# Setting the density of WMo3Te8 (Pm) by adjusting the biaxial strain in the (001) plane

At what biaxial strain in the (001) plane does WMo3Te8 (Pm) reach a density of 8.43 g/cm³, to within 0.02 g/cm³? Calculations with PBE+D3(BJ) in GPAW answer this. Only the settings -1.5, 0, +1.5 and +3 % are available for runs.

At 0 %, the first value obtained is 8.55 g/cm³. The current value is too high. It is known that stretching a crystal usually lowers its density, so +1.5 % is the sensible next step. The run at +1.5 % gives 8.42 g/cm³. The result lies within the tolerance, which ends the search after two runs. Between the runs, the value would be exactly 8.43 g/cm³ at about +1.38 %, by interpolation.